**Selection from crystals of space group C2/m by volume per atom**

Among 12 crystals of space group C2/m, the aim is a volume per atom of 14.4 Å³ (tolerance 0.6 Å³). Candidates are calculated one by one using PBEsol in CP2K. The following table gives the known mean atomic mass of every candidate.

```
candidate   mean atomic mass (u)
Sn6Te3Se2S                107.09
Hf4CuAu                   162.41
Ti3Mo5                     77.92
KHgS                       90.58
Ge6Te3Se2S                 84.05
ScBP2                      29.43
BaZrAl8                    44.44
Sc2GaN3                    33.61
W2As3                     118.49
KHgTe                     122.43
KHgSe                     106.22
LiCrS2                     30.76
```

The choice of the next candidate follows a trend seen in earlier results for crystals of space group C2/m: a higher mean atomic mass mostly accompanies a larger volume per atom.

The first candidate is Ge6Te3Se2S, with a volume per atom of 24.0 Å³.

The value is too high. Next comes LiCrS2, with a lower mean atomic mass of 30.76 u, giving 15.2 Å³.

Too high: the next candidate needs a lower mean atomic mass. ScBP2, at 29.43 u, yields 14.4 Å³.

After three runs, ScBP2 satisfies the target with a value of 14.4 Å³.